### How we set the mean nearest-neighbour distance of BP (zinc blende) by changing the share of B replaced by Ga

The question was at which share of B replaced by Ga the mean nearest-neighbour distance of BP (zinc blende) would reach 1.951 Å, within 0.020 Å, and we answered it with PBEsol calculations in Quantum ESPRESSO. Only the settings 0, 25, 50, 75 and 100 % are admissible for the calculations.

The first run, at 50 %, gave 2.103 Å. The value was above the target, but a single point did not show the direction, so we tried 0 % next and got 1.957 Å. That fell inside the tolerance, and we were done after two runs.